Calculations with PBEsol in VASP 6.6.1 determine which biaxial strain in the (001) plane brings the density of Sr2ZnTeO6 (C2/m) to 6.08 g/cm³, within 0.01 g/cm³. The available settings are restricted to -0.75, 0, +0.75 and +1.5 %.

At 0 %, the first calculation yields 6.13 g/cm³. So far the result is too high. It is known that stretching a crystal usually lowers its density. The next setting is therefore +0.75 %, and it yields 6.08 g/cm³. With this result inside the tolerance of the target, the search is complete.